**Which of the crystals that contain molybdenum has the linear thermal expansion coefficient at 300 K we need**

I went looking among 12 crystals that contain molybdenum for one with a linear thermal expansion coefficient at 300 K of 4.7 ×10⁻⁶/K (tolerance 0.2 ×10⁻⁶/K), running Quantum ESPRESSO with PBEsol on one candidate after another. Earlier calculations give the formation energy for each candidate, as follows:

```
candidate          formation energy (eV/atom)
AlRu2Mo (Heusler)                       −0.29
TaNbMo2 (P4/mmm)                        −0.16
MoC (WC type)                           −0.23
NbWMo2 (Heusler)                        −0.11
WMo (CsCl type)                         −0.02
Mo3Si (Pm-3n)                           −0.38
TaNbMo2 (Heusler)                       −0.16
VMo3 (Fm-3m)                            −0.10
Mo3Ge (Pm-3n)                           −0.20
VMo (Cmmm)                              −0.10
MoPbO4 (I4_1/a)                         −1.87
Al5Mo (P6_322)                          −0.24
```

Among crystals that contain molybdenum, a higher formation energy has mostly gone with a smaller linear thermal expansion coefficient at 300 K in earlier results. I let that steer which candidate to try.

I started with VMo3, whose linear thermal expansion coefficient at 300 K came out at 5.1 ×10⁻⁶/K. That was too high. I tried WMo next, with a formation energy of −0.02 eV/atom, which is higher, and found 4.6 ×10⁻⁶/K. So this is the crystal I was looking for, and I stopped after two runs.